To find a crystal among 11 crystals of space group Pnma with a linear thermal expansion coefficient at 300 K of 8.55 ×10⁻⁶/K to within 0.60 ×10⁻⁶/K, sequential PBEsol calculations were carried out in Quantum ESPRESSO. Earlier calculations had provided the bulk modulus for every candidate, as summarised in the following table.

```
candidate,bulk modulus (GPa)
SrH2,40.64
TlAgTe,46.37
CaF2,78.17
TiSi,156.25
ZrPdSi,177.29
TlAgSe,54.01
LaSi,73.96
BaH2,32.25
PtSi,197.79
CaH2,50.04
Ca2Si,38.23
```

Previous results on crystals of space group Pnma showed the bulk modulus and the linear thermal expansion coefficient at 300 K mostly moving in opposite directions, those with a higher bulk modulus having a smaller linear thermal expansion coefficient at 300 K. This guided the search. The first candidate was CaF2, with a calculated linear thermal expansion coefficient at 300 K of 20.06 ×10⁻⁶/K. As the result was too high, PtSi followed, with a higher bulk modulus of 197.79 GPa. It gave 8.49 ×10⁻⁶/K. This crystal was therefore identified as the one sought, and the search ended after two runs.